Target for this search: a volume per atom of 10.809 Å³ for Ga3AlN4 (Pm), within 0.020 Å³, set by choosing the biaxial strain in the (001) plane. The runs are done with PBEsol in Quantum ESPRESSO 7.5. Runs are possible only at the following settings: -2.25, -1.5, -0.75 and 0 %.

The search begins at -1.5 %, which gives 10.925 Å³. Our value at this stage is too high, and stretching a crystal usually gives it more volume. The next setting is therefore -2.25 %, with a result of 10.815 Å³. Being within the tolerance, this result concludes the search.